At what shear strain between [11-20] and [1-100] is the mean nearest-neighbour distance of In2Ni3 (R-3m) equal to 2.548 Å, within 0.001 Å? PET-OMAD-S calculations in UPET give the answer. The available settings are 0, +1.2, +2.4 and +3.6 %, and no others can be run.

The first run, at 0 %, gives 2.555 Å. Starting at the extreme setting left a value that is too high. Every remaining setting lies on one side. The next run uses +1.2 % and gives 2.551 Å.

A linear estimate from the last two runs puts the target near +2.1 %. The closest setting, +2.4 %, gives 2.547 Å. Close enough to the target. Search finished after three runs.